Which share of Si replaced by Sn gives Si3Ge3N8 (Pm) a lattice parameter c of 8.092 Å, within 0.040 Å? This is determined with PBEsol in VASP 6.6.1. The available settings are limited to 0, 33.3, 66.7 and 100 %.

The first run, at 0 %, gives 7.844 Å. The result of the first run, made at an end of the range, is too low. Only settings on one side are left, and 66.7 % comes next, giving 8.384 Å. A straight line through the last two runs reaches the target at about 31 %. The nearest available setting, 33.3 %, gives 8.092 Å. This meets the target within the tolerance. The search ends after three runs.